It was to be determined at which pressure the lattice parameter b of TiPdSi2 (P2_1/m) comes to 3.501 Å within 0.002 Å. Calculations were performed with GPAW at the PBEsol level. For this search, computations are limited to the settings 0, 3, 6 and 9 GPa.

The starting point was 0 GPa, for which 3.517 Å was found. So far the result is too high. It is known that pressure usually shortens the lattice parameters. Accordingly, 6 GPa is chosen as the next setting, and 3.498 Å is obtained.

The target falls between the values obtained at 0 GPa and 6 GPa. An intermediate run at 3 GPa gave 3.506 Å. The target of 3.501 Å is bracketed by the results for 3 GPa and 6 GPa, two neighbouring settings, yet it is not met within the tolerance by either. Of the two, 6 GPa comes closest, with 3.498 Å. If a straight line is drawn between the results, the target is reached at about 4.9 GPa.